Screening films with (11-20) faces by ionisation energy

This search goes through 11 films with (11-20) faces looking for an ionisation energy of 5.662 eV (tolerance 0.060 eV). Each candidate is calculated on its own, using HSEsol in VASP. All geometries had been relaxed with r2SCAN before this step. The table below gives the band gap of each candidate, taken from earlier calculations.

| candidate | crystal structure | film | band gap (eV) |
|---|---|---|---|
| MgZnO2(11-20) | R-3m | 7.5 Å | 2.25 |
| KHgAs(11-20) | P6_3/mmc | 9.0 Å | 1.41 |
| MgZn4S5(11-20) | R3m | 3.9 Å | 4.15 |
| MgCdS2(11-20) | R3m | 8.1 Å | 3.38 |
| RbSbF6(11-20) | R-3 | 3.9 Å | 7.98 |
| InAs(11-20) | wurtzite | 8.6 Å | 1.65 |
| AlInAs2(11-20) | P3m1 | 6.2 Å | 1.54 |
| InN(11-20) | wurtzite | 5.4 Å | 1.18 |
| Al3AsPN(11-20) | P3m1 | 3.7 Å | 2.42 |
| AlGaSbAs(11-20) | R3m | 4.2 Å | 2.18 |
| Al3In2P5(11-20) | R3m | 6.0 Å | 1.25 |

The choice is guided by earlier results for films with (11-20) faces, where a larger band gap mostly came with a higher ionisation energy.

Starting with MgZnO2(11-20): 5.801 eV. The last result is above the target, so the search moves to a smaller band gap. AlGaSbAs(11-20), with 2.18 eV, gives 5.693 eV. This is the crystal we were looking for, found after two runs.